**Finding the pressure that gives TiMoSnC (Pmm2) a chosen mean nearest-neighbour distance**

The question here is at which pressure the mean nearest-neighbour distance of TiMoSnC (Pmm2) reaches 2.1948 Å, within 0.0007 Å. We answer it with PBEsol calculations in VASP. The list of possible settings is short: 0, 1.5, 3 and 6 GPa. Nothing outside that list can be run.

We begin at 6 GPa, which gives 2.1866 Å. The value so far is too low. We know that pressure usually brings the atoms closer together, so the next setting should be on the side this points to. That is 1.5 GPa, and it gives 2.1978 Å.

The linear estimate from the last two runs is about 2.7 GPa. We take 3 GPa, the nearest setting we have, which gives 2.1944 Å. This result is close enough to the target of 2.1948 Å, which ends the search.

The table below lists every run from this section, in the order we ran them.

```
pressure (GPa)	mean nearest-neighbour distance (Å)
6	2.1866
1.5	2.1978
3	2.1944
```